# A screen of crystals that contain indium by formation energy

Out of 11 crystals that contain indium, which one has a formation energy of −0.7073 eV/atom (within 0.0400 eV/atom)? To find out, we calculated the formation energy for the candidates one after the other, using MACE-MPA-0 in MACE.

Earlier calculations give us the volume per atom of each candidate, listed in the following table.

| candidate | structure | volume per atom (Å³) |
|---|---|---|
| GaIn2Sb2As | Imm2 | 31.8 |
| GaIn3Te2S2 | F222 | 29.6 |
| YInPdO4 | I4mm | 12.9 |
| In2Cu2O5 | P6_3/mmc | 13.2 |
| Ti4AlInC2 | P-6m2 | 14.5 |
| Cr4InAuSe8 | F-43m | 22.6 |
| InCu | R-3m | 18.6 |
| AlGaIn2Sb4 | Amm2 | 32.8 |
| ScGaInAs3 | I4mm | 22.6 |
| In3Au3Sb2 | Pmm2 | 26.3 |
| Zn2InPN4 | I-4 | 11.9 |

Our choice was guided by earlier results for crystals that contain indium, where those with a larger volume per atom mostly also have a higher formation energy. First we calculated In3Au3Sb2: −0.0707 eV/atom. This is higher than we want, so we went to InCu, whose volume per atom of 18.6 Å³ is smaller. We get 0.1731 eV/atom. This goes against the rule of thumb: InCu takes us further from the target. Clearly the volume per atom does not decide everything, so we continued. To lower the result, a candidate with a smaller volume per atom is selected, namely YInPdO4 (12.9 Å³). It yields −1.8883 eV/atom. A linear estimate based on the last two results gives a volume per atom of about 16.2 Å³. Of the remaining crystals, Ti4AlInC2 is closest at 14.5 Å³, and its result is −0.7259 eV/atom. This matches −0.7073 eV/atom within the tolerance, so the search is over.